### LiBr (rock salt): the pressure that gives the wanted lattice parameter a

The aim is a lattice parameter a of 5.0223 Å for LiBr (rock salt), within 0.0300 Å. The pressure required is searched for with PBEsol in VASP. No settings other than 0, 5, 10, 15 and 20 GPa were considered in the runs.

Starting at 0 GPa, a value of 5.4099 Å is obtained. So far the value is too high. 5 GPa is tried next, since pressure usually shortens the lattice parameters. It gives 5.1811 Å. From the last two runs, a straight line suggests about 8.5 GPa. The closest setting available is 10 GPa, which yields 5.0361 Å. This result lies within the tolerance, so no further runs are made.